Screening crystals that contain nitrogen for a given mean nearest-neighbour distance

The aim is to find, among 14 crystals that contain nitrogen, a crystal whose mean nearest-neighbour distance is 2.101 Å within 0.020 Å. Each candidate is calculated in turn with PET-OMat-S+D3(BJ) in UPET 0.3.1.

The known mean atomic masses of the candidates are listed below.

| candidate | mean atomic mass (u) |
|---|---|
| ZnCdNCl (P3m1) | 56.81 |
| SiGeSn2C2N8 (Pm) | 33.87 |
| Sc5AlGaN7 (Cm) | 29.97 |
| Al7InN8 (Cmmm) | 25.98 |
| LuCuIN (P3m1) | 94.86 |
| Hf2BrN2Cl (R3m) | 83.39 |
| Sc3Al2N5 (Immm) | 25.89 |
| AlN (rock salt) | 20.49 |
| Ga2AsN (P-4m2) | 57.09 |
| SiGeN2 (P3m1) | 32.18 |
| AlB2PN2 (P-6m2) | 17.93 |
| Sc3Ga2InN6 (C2) | 39.43 |
| Mg2SiSnN4 (Ama2) | 31.43 |
| Sc6AlInN8 (C2/m) | 32.72 |

Earlier results for crystals that contain nitrogen show that those with a higher mean atomic mass mostly have a larger mean nearest-neighbour distance, and this guides the choice. The first candidate is Mg2SiSnN4, and its mean nearest-neighbour distance comes out as 1.868 Å. The result is too low. Next is ZnCdNCl, whose mean atomic mass is higher at 56.81 u, and it gives 2.117 Å. This crystal meets the target within the tolerance, which ends the search.